# Finding the isotropic strain that gives CsPbCl3 (cubic perovskite) a target width of the top valence band

For CsPbCl3 (cubic perovskite), we look for the isotropic strain that gives a width of the top valence band of 2.44 eV within 0.03 eV, using PBE calculations in the unnamed plane-wave code. The setup permits runs at -3, -2.4, -1.8, -1.2, -0.6 and 0 %. No intermediate or further settings enter the calculation.

At 0 %, the first calculation yields 2.05 eV. The first run uses the outermost setting and returns a value that is too low, so every remaining candidate lies on one side of it. The next run uses −1.2 % and gives 2.30 eV. The last two runs define a line that meets the target at roughly −1.87 %. We take the nearest setting, −1.8 %, and get 2.44 eV. With this result inside the tolerance around the target of 2.44 eV, the search concludes after three runs.